Using VASP 6.6.1 with PBEsol, a series of runs is made to locate the strain along [110] under uniaxial stress at which the mean nearest-neighbour distance of Cs2LiInCl6 (P4/mmm) matches 2.7073 Å to within 0.0008 Å. The set of permitted settings is limited to 0, +1.2, +2.4 and +3.6 %, and any run must use one of these.

The first run, at 0 %, gives 2.6924 Å. It is known that stretching a crystal usually moves its atoms apart. With the present value too low, the search therefore moves to +2.4 %, which returns 2.7024 Å. A straight line through the last two runs reaches the target at about +3.6 %. The nearest available setting is +3.6 %, which gives 2.7078 Å. That lies within tolerance of the target of 2.7073 Å, and the search stops after three runs.

A summary of the runs, in the order in which they were undertaken, is given in the following table.

| strain (%) | mean nearest-neighbour distance (Å) |
|---|---|
| 0 | 2.6924 |
| 2.4 | 2.7024 |
| 3.6 | 2.7078 |